### Finding the share of Y replaced by Mg that gives YB2 (P6/mmm) a chosen linear thermal expansion coefficient at 300 K

The aim is to find the share of Y replaced by Mg at which YB2 (P6/mmm) has a linear thermal expansion coefficient at 300 K of 5.80 ×10⁻⁶/K, within 0.10 ×10⁻⁶/K. The runs use PBEsol in VASP. Calculations are available only at 0, 33.3, 66.7 and 100 %.

The first run, at 33.3 %, gives 7.01 ×10⁻⁶/K.
This is too high. One run does not show which way to go. A second run is made at 0 %. It gives 5.87 ×10⁻⁶/K.
This is within the tolerance, and the search ended.